### Search for the share of Sb replaced by Bi that gives ScSb (rock salt) the wanted maximum zone-centre vibration frequency

Using VASP 6.6.1 with PBEsol, a series of runs for ScSb (rock salt) was made to locate the share of Sb replaced by Bi that gives a maximum zone-centre vibration frequency of 194.36 cm⁻¹ to within 1.00 cm⁻¹. Only the settings 0, 25, 50, 75 and 100 % were accessible in the calculations.

The first run, at 25 %, gives 217.64 cm⁻¹. A second run at 50 % is needed, since the first value lies above the target and says nothing about the direction. It returns 212.19 cm⁻¹. A further step in the same direction, to 75 %, gives 202.24 cm⁻¹. Joining the last two runs by a straight line gives an estimate of about 95 %, and the closest setting that can be used, 100 %, gives 194.19 cm⁻¹. Since this is within the tolerance, no further runs are needed, and the search is complete after four runs.

For reference, the runs discussed above are summarized below in chronological order.

```
share replaced (%)  max. vibration at Γ (cm⁻¹)
25                                      217.64
50                                      212.19
75                                      202.24
100                                     194.19
```